PBE calculations in CP2K 2026.2 locate the pressure that gives SrCaHf2O6 (P4/mmm) a density of 6.944 g/cm³, within 0.020 g/cm³. The available runs cover 0, 3, 6 and 12 GPa and no settings in between.

The first run, at 3 GPa, gives 7.082 g/cm³.

The current result is too high, and pressure raises the density. The search therefore tries 0 GPa next and obtains 6.957 g/cm³.

This lies within the tolerance around the target of 6.944 g/cm³, so the search stops after two runs.